Goal: find, among 10 crystals that contain zinc, a crystal with a minimum direct gap of 3.45 eV, within 0.10 eV. We run vdW-DF2 in SIESTA on one candidate at a time. All structures had already been relaxed with PBE before these calculations. We already have the mean atomic mass for every candidate, listed below.

```
candidate          mean atomic mass (u)
ZnGa4CdO8 (F-43m)                 41.76
Zn3Sb2O8 (C2/c)                   43.67
ZnAl4CdO8 (F-43m)                 29.55
ZnIn4CdO8 (F-43m)                 54.65
Zn3CdO4 (Amm2)                    46.57
Sc4ZnCdO8 (F-43m)                 34.69
ZnAs (Pbca)                       70.15
MgZnAl4O8 (F-43m)                 23.26
Zn3P2O8 (C2/c)                    29.70
MgZn3O4 (P-43m)                   35.56
```

For crystals that contain zinc, a higher mean atomic mass has mostly gone with a smaller minimum direct gap in earlier results, so that's a useful guide here.

First up is Zn3Sb2O8: 1.49 eV. Since the result is below the target, we pick MgZnAl4O8 with its lower mean atomic mass of 23.26 u. That gives 4.62 eV. From a straight line through the last two results, the target sits at about 30.89 u in mean atomic mass. Nearest of the remaining candidates is Zn3P2O8 (29.70 u), which gives 3.44 eV. This one meets the target of 3.45 eV within the tolerance, which makes it the crystal we were after.